### Finding the pressure at which InP (zinc blende) reaches a given mean nearest-neighbour distance

Runs with PET-OMAD-S in UPET were made to find the pressure at which InP (zinc blende) had a mean nearest-neighbour distance of 2.5127 Å, within 0.0040 Å. The set of settings at which runs could be made was restricted to 0, 2, 4 and 6 GPa.

Starting at 2 GPa, the calculated value was 2.5215 Å. Because pressure usually brings the atoms closer together, a result that was too high indicated which side to search next. The workflow ran 4 GPa and obtained 2.5004 Å. The workflow stopped without success. Neither 2 GPa nor 4 GPa, adjacent among the available settings, gave a result within the tolerance, although the target of 2.5127 Å lay between them. 2 GPa was the closer, giving 2.5215 Å. A linear estimate put the matching setting at about 2.8 GPa.